Controlling the elastic constant C13 of BeO (wurtzite) with the pressure

For BeO (wurtzite), we look for the pressure that brings the elastic constant C13 to 103.3 GPa, allowing a tolerance of 3.0 GPa. Each run is a PBEsol calculation in Quantum ESPRESSO. The settings open to us are limited to 0, 5, 10 and 20 GPa, so only these can be considered.

Our starting point is 20 GPa. There the result is 147.6 GPa.

Too high at the first, end-of-range setting. That leaves settings on one side only. The next, 5 GPa, gives 105.2 GPa.

The result is within the tolerance of the target value, so no further runs are needed. In total the search took two runs.